Our question: among 13 crystals that contain selenium, which one has an elastic constant C11 of 95.9 GPa, to within 2.0 GPa? Each candidate is calculated separately with WC in SIESTA 5.4.2.

Earlier calculations give the volume per atom for every candidate, as shown in the following table.

```
candidate           volume per atom (Å³)
GaCuSe2 (I-42d)                    22.15
ZnSnTeSe (P3m1)                    32.89
BaAg2Se2 (I4/mmm)                  24.37
MgHgSe2 (P3m1)                     28.31
Li2HgSiSe4 (I-42m)                 23.56
Cu2Se (Pn-3m)                      23.51
NaSbSe2 (R-3m)                     25.85
NaLiCu2Se2 (P4mm)                  17.58
MgZn2Se3 (I-4m2)                   24.16
Zn2TeSe (P3m1)                     25.15
InAgSe2 (R-3m)                     22.16
CdHgSeS (P3m1)                     27.35
Mg2HgTe2Se (P3m1)                  31.90
```

Among crystals that contain selenium, earlier results show that the elastic constant C11 is mostly lower when the volume per atom is larger. This guides our choice of candidate.

The first candidate is ZnSnTeSe, and its elastic constant C11 comes out as 46.7 GPa.

To bring the value up toward the target, we try InAgSe2, with a smaller volume per atom of 22.16 Å³. The result is 113.4 GPa.

A linear estimate from the last two results suggests a volume per atom of about 24.98 Å³. Among the crystals still left, Zn2TeSe is nearest, at 25.15 Å³. Its result is 96.0 GPa.

This is within the tolerance of the target, so this crystal is the one we were looking for.